For LaAlO3 (cubic perovskite), the aim is a density of 6.36 g/cm³ within 0.01 g/cm³, reached by varying the strain along [001] under uniaxial stress. The runs use PBE in Quantum ESPRESSO. Runs can be carried out at 0, +1, +2 and +3 %, and at no other setting.

Starting at 0 %, the calculation returns 6.39 g/cm³.

The value obtained so far is too high. Since stretching a crystal usually lowers its density, the next run uses +2 %, which gives 6.33 g/cm³.

A straight line through the last two runs reaches the target at about +1.0 %. The nearest available setting is +1 %, which gives 6.36 g/cm³.

This is within the tolerance, and the search ends after three runs.